Matching a required formation energy within a set of crystals that contain platinum

For 11 crystals that contain platinum, the aim is to find one with a formation energy of -0.35 eV/atom (tolerance 0.04 eV/atom). The formation energy was obtained one candidate at a time, using PBE+D3(BJ) in GPAW. For each candidate, the mean atomic mass is already available:

```
candidate,structure,mean atomic mass (u)
HfPtSnSe6,P3m1,107
ZrPtTeSe3,Cm,108
CdPtSb3,I4mm,135
PtWTe2S2,P-6m2,116
Pt3TeSe5,R3,123
Tl2Pt4Bi3I3,Cm,183
ZrPtS4,P2/m,69
PtSn2SeS5,Cm,75
NiPtO4,C2/m,53
PtAs2,I4/mmm,115
HfPtSe3S,Cm,107
```

Earlier results for crystals that contain platinum indicate that those with a higher mean atomic mass mostly have a higher formation energy, and the choice was guided by this.

CdPtSb3 was calculated first and gives 0.04 eV/atom. This is too high, so a crystal with a lower mean atomic mass is taken next: HfPtSnSe6, with a mean atomic mass of 107 u. It gives -0.68 eV/atom. The linear estimate based on the last two points gives a mean atomic mass of about 120 u. Among the candidates not yet calculated, Pt3TeSe5 is closest at 123 u. It gives -0.37 eV/atom. With the target of -0.35 eV/atom matched within tolerance, the search ends at this crystal after three runs.